Here are 9 films that contain germanium. We want one whose work function comes to 4.266 eV, within 0.020 eV. Candidates are calculated one after another with PBE in the unnamed code.

The following table shows the mean nearest-neighbour distance of each candidate. These values come from earlier calculations.

\begin{tabular}{lrrr}
\hline
candidate & crystal structure & film & mean nearest-neighbour distance (Å) \\
\hline
TiNbGe4(010) & Amm2 & 3.7 Å & 2.6205 \\
WSiGe(110) & I4mm & 7.0 Å & 2.5549 \\
TaWSi2Ge2(100) & C2/m & 16.4 Å & 2.6542 \\
Si3GeC2(100) & I-4m2 & 4.9 Å & 1.9609 \\
La3ScGe3(11-20) & P-6m2 & 11.7 Å & 2.8894 \\
AuPtGe4Sn4(010) & – & 12 Å, Ge at the surface & 2.7599 \\
Ge2Sb2Te5(010) & Cm & 9.2 Å & 2.8142 \\
Fe3Ge(111) & Cu3Au type & 10.5 Å & 2.5255 \\
Ta3SiGe5(001) & C2 & 13.5 Å & 2.5939 \\
\hline
\end{tabular}

Among films that contain germanium, a larger mean nearest-neighbour distance usually goes with a smaller work function. The search uses this as a guide.

1. The search opens with La3ScGe3(11-20). Its work function is 3.069 eV.
2. The result falls short. We turn to a crystal with a smaller mean nearest-neighbour distance: Fe3Ge(111), at 2.5255 Å. Its result is 4.595 eV.
3. Drawing a straight line through the last two results suggests a mean nearest-neighbour distance of about 2.6040 Å. Next is Ta3SiGe5(001), which comes nearest with 2.5939 Å. It returns 4.460 eV.
4. The last two results define a straight line. It reaches the target at a mean nearest-neighbour distance of roughly 2.6922 Å. TaWSi2Ge2(100), at 2.6542 Å, is the nearest candidate left, and it gives 4.261 eV.

This crystal matches 4.266 eV closely enough. The search is over.